The task was to find which of 16 films that contain hydrogen had an ionisation energy of 2.86 eV, within 0.10 eV. The ionisation energy was calculated with r2SCAN in the unnamed plane-wave code for one candidate at a time. The following table gives the band gap of the candidates, which had been calculated earlier.

```
candidate	crystal structure	film	band gap (eV)
NaHO(010)	P2_1/m	8.4 Å	3.3
BaH2(010)	Pnma	6.2 Å	3.3
RbGaSbH(11-20)	P3m1	6.5 Å	1.4
LaHS(100)	P4/nmm	16.3 Å	0.9
Li2HIO(001)	Pnma	6.5 Å	4.5
LaH3(110)	Fm-3m	11.7 Å	1.2
Cd3H2F4(111)	–	10 Å, H at the surface	2.7
Li4HN(110)	I4_1/a	5.1 Å	1.9
H4NF(10-10)	P6_3mc	7.5 Å	6.4
Sr10H2N5F3(001)	–	13 Å, H at the surface	1.5
Li2HCl(10-10)	R-3m	6.7 Å	3.7
MgH2(001)	rutile	4.5 Å	3.7
Rb3B3H8Cl4(001)	–	10 Å, Cl at the surface	1.7
Rb3B3H8F4(001)	–	10 Å, F at the surface	6.0
LiH(110)	rock salt	14.2 Å	3.6
SrCdSnH2(11-20)	P3m1	11.9 Å	0.5
```

For films that contain hydrogen, earlier results had shown that a larger band gap mostly went with a higher ionisation energy. The next candidate was chosen with this in mind.

I started with LiH(110), which gave 4.61 eV. Since the result was above the target, I moved to a smaller band gap and took LaH3(110) (1.2 eV). This gave 2.86 eV. This matched the target of 2.86 eV, and the search was stopped.